This section describes a search: at which strain along the line at right angles to a shortest lattice vector under uniaxial stress does the film height of GeBi2Te2Se2 (single layer) come to 10.822 Å, within 0.009 Å? The calculations were done with PBE, using GPAW. Only the settings -2, -1, 0, +1 and +2 % can be computed, and the search is restricted to these values.

At -1 %, the first calculation gives 10.887 Å. The value is above the target. With only one point we cannot tell the direction, so we try -2 % next and get 10.932 Å. A linear estimate from the last two runs puts the target near +0.4 %. We run at 0 %, the closest setting available, and get 10.827 Å. This is within the tolerance, so the search ends here.

The runs discussed above are listed in the table that follows, in the order they were performed.

| strain (%) | height (Å) |
|---|---|
| -1 | 10.887 |
| -2 | 10.932 |
| 0 | 10.827 |